We searched among 10 crystals that contain vanadium for one with a formation energy of -2.6883 eV/atom, within 0.0800 eV/atom, calculating the formation energy with PBE in CP2K for one candidate at a time.

As a guide to the search, the table below lists the mean atomic mass of each candidate, which is already known.

```
candidate     structure  mean atomic mass (u)
HfVSi4             Amm2                    57
HfVMo2             P2/m                   105
TiVO4           P-42_1m                    27
Cs3ScV2O8         P-3m1                    48
V2S5               Pmmn                    37
Ba2VAlS6         P4/mmm                    54
HfTiV2Si4            Pm                    55
VGaO4            Pmc2_1                    31
Ti4Ta2NbVSi8       Cmmm                    58
VPtRu3Si5          P4mm                    69
```

Among crystals that contain vanadium, earlier results indicate that a higher mean atomic mass is mostly accompanied by a higher formation energy. This relation was used to select the next candidate. The first candidate, Cs3ScV2O8, gives a formation energy of -2.5296 eV/atom. As the value lies above the target, the search continued with V2S5, which has a lower mean atomic mass of 37 u and gives -0.5561 eV/atom. The value for V2S5 departs further from the target, against the expected trend, so the mean atomic mass evidently does not determine the outcome on its own. We nevertheless continued the search. As the value lies above the target, the search continued with TiVO4, which has a lower mean atomic mass of 27 u and gives -2.6504 eV/atom. This candidate is accordingly the crystal in question, which brought the search to an end.